Search for the pressure that brings the effective electron mass of H3C4S2NO (P-1) to 1.08 mₑ, within 0.01 mₑ. The values are calculated with r2SCAN-L in VASP. The atomic positions and cells were relaxed with HSE06+D3 before this step. Runs can be made only at 0, 0.5, 1 and 1.5 GPa. Settings in between cannot be run.

The first run is at 0 GPa. It gives 1.19 mₑ. A value that is too high at an end setting leaves one direction open. The search takes that direction. 1 GPa gives 0.99 mₑ.

By a linear estimate the target lies near 0.55 GPa. The nearest setting available is 0.5 GPa. Result: 1.08 mₑ. The target was 1.08 mₑ. This result is within the tolerance, so the search ends.